The aim is to find the strain along [0001] under uniaxial stress that brings the volume per atom of InCuO2 (P3m1) to 14.22 Å³, within 0.01 Å³. We answer this with PBE+D3(BJ) in CP2K. The available settings are limited to 0, +1, +2 and +3 %.

We start at 0 % and obtain 14.14 Å³. The current value is too low. Since stretching a crystal usually gives it more volume, the next run uses +2 % and gives 14.28 Å³.

A linear estimate from the last two runs places the target near +1.1 %. We run the closest available setting, +1 %, and obtain 14.21 Å³. This satisfies the tolerance, and the search concludes.